Finding the biaxial strain in the (001) plane that gives MnPS3 (C2/m) a chosen band gap

For MnPS3 (C2/m), a band gap of 0.90 eV is targeted, with a tolerance of 0.01 eV. The biaxial strain in the (001) plane is varied, and each setting is calculated with rev-vdW-DF2 in VASP 6.6.1. Each calculation must use one of the settings -1.6, -0.8, 0, +0.8 and +1.6 %. Settings outside this list are not available.

The initial setting is 0 %. It gives 0.93 eV. This value is too high. A single run does not show which way to go, so a second run is made at -1.6 %. It gives 0.86 eV. A straight line through the last two runs reaches the target at about -0.69 %. The nearest available setting is -0.8 %, which gives 0.90 eV. The result meets the target of 0.90 eV within the tolerance. No further run is needed, and the search ends after three runs.